Using revTPSS in VASP, we calculate the density of 15 crystals with the cubic perovskite structure one at a time until one reaches 5.745 g/cm³, within 0.200 g/cm³.

The table below gives the mean atomic mass of each candidate, which is already known.

| candidate | mean atomic mass (u) |
|---|---|
| BaTiO3 | 46.6 |
| SrTiO3 | 36.7 |
| SrSnO3 | 50.9 |
| SrNbO3 | 45.7 |
| ScAlO3 | 24.0 |
| LaTiO3 | 47.0 |
| PbZrO3 | 69.3 |
| ScInO3 | 41.6 |
| AlInO3 | 38.0 |
| CaTiO3 | 27.2 |
| HfPbO3 | 86.7 |
| CaHfO3 | 53.3 |
| KTaSe3 | 91.4 |
| LaLuO3 | 72.4 |
| SrZrO3 | 45.4 |

Within crystals with the cubic perovskite structure, those with a higher mean atomic mass have in earlier results mostly shown a higher density, so the mean atomic mass serves as a guide when choosing among the candidates.

1. The search starts with SrTiO3, for which the result is 5.021 g/cm³.
2. The result is too low, so we pick SrZrO3, which has a higher mean atomic mass of 45.4 u. Its calculation gives 5.228 g/cm³.
3. Taking the last two results as points on a straight line places the target at a mean atomic mass near 67.1 u. With 69.3 u, PbZrO3 is the nearest remaining candidate. It gives 7.949 g/cm³.
4. A straight line through the last two results puts the target at a mean atomic mass of about 49.9 u. Of the candidates left, SrSnO3 comes nearest with 50.9 u, and it gives 6.146 g/cm³.
5. Drawing a straight line through the last two results, we expect the target near a mean atomic mass of 46.8 u. The closest remaining candidate is BaTiO3 (46.6 u), which yields 5.979 g/cm³.
6. The result is too high, so we pick SrNbO3, which has a lower mean atomic mass of 45.7 u. Its calculation gives 5.721 g/cm³.

We have therefore found the crystal in question and can stop here.